Target: a density of 8.7 g/cm³, within 0.2 g/cm³, among 11 crystals of space group P4/mmm. Candidates are calculated one at a time with PBEsol in VASP.

Candidates and their known mean atomic mass:

| candidate | mean atomic mass (u) |
|---|---|
| Ti6ZnAlC2 | 40 |
| GeAs | 74 |
| Sc2AlBN4 | 23 |
| BaSrRh2O6 | 53 |
| TlAgI2 | 142 |
| LaAl2BiO6 | 50 |
| HfTiCO | 64 |
| Nb4Cu3Ir | 94 |
| ZrGeN2 | 48 |
| NbSe2F | 67 |
| TaNbP2 | 84 |

The choice relies on earlier results for crystals of space group P4/mmm: where the mean atomic mass is higher, the density is mostly higher. Sc2AlBN4 is calculated first: 4.0 g/cm³. The value is too low. Nb4Cu3Ir, with a higher mean atomic mass of 94 u, comes next and gives 10.6 g/cm³. The last two results, joined by a straight line, place the target near a mean atomic mass of 74 u. GeAs, with 74 u, is closest of those left. Result: 6.3 g/cm³. By a linear estimate from the last two results, the target lies at about 85 u in mean atomic mass. Next is TaNbP2 (84 u): 8.8 g/cm³. TaNbP2 meets the target of 8.7 g/cm³ with 8.8 g/cm³, after four runs.